To find the biaxial strain in the (001) plane at which the strain normal to the plane of La2Ga5In5Ni (I-4m2) comes to 2.0 % within 0.2 %, we ran SevenNet-0 calculations in SevenNet 0.13.0. Runs were only possible at -1.6, -0.8, +0.8 and +1.6 %.

The first run, at +0.8 %, gave -1.0 %.
Because a crystal that is stretched in a plane usually gets thinner across it and the last result was too low, the next setting followed directly: -0.8 %. Its run gave 0.9 %.
Following a straight line through the last two points, the target should be reached near -1.73 %. We used -1.6 %, the nearest available setting, and obtained 2.0 %.
The value was within the tolerance, so we stopped after three runs.